## Search over biaxial strain in the (100) plane for a chosen strain normal to the plane of AlCuTe2 (I-42d)

r2SCAN calculations in the unnamed code are used to find the biaxial strain in the (100) plane at which AlCuTe2 (I-42d) has a strain normal to the plane of 1.8 %, to within 0.3 %. Calculations can be done at -3, -1.5, +1.5 and +3 % only.

At +1.5 % the calculation gives −1.7 %. So far the result is too low. Because a crystal that is stretched in a plane usually gets thinner across it, the search moves to −3 %. The result there is 3.3 %.

Drawing a straight line through the last two results gives about −1.7 %. −1.5 % is the nearest setting and yields 1.7 %. This is within the tolerance, so the search ends.